We run GPAW 26.7.0 with PBE on CdS (wurtzite) and change the thickness of a film with (11-20) faces until the electron affinity lands on 4.361 eV, within 0.030 eV. The runs are limited to 4.2, 6.3, 8.4 and 10.5 Å, and nothing in between.

We start at 4.2 Å and get 3.828 eV.

Starting at an end of the range, we get a value that is too low. That leaves one direction to search in. 6.3 Å comes next and gives 4.092 eV.

The value moves toward the target without reaching it. We step further to 8.4 Å and get 4.282 eV.

That step goes the right way but not far enough, so we push on to 10.5 Å, which gives 4.352 eV.

This one lands close enough to 4.361 eV, inside the tolerance, and the search ends.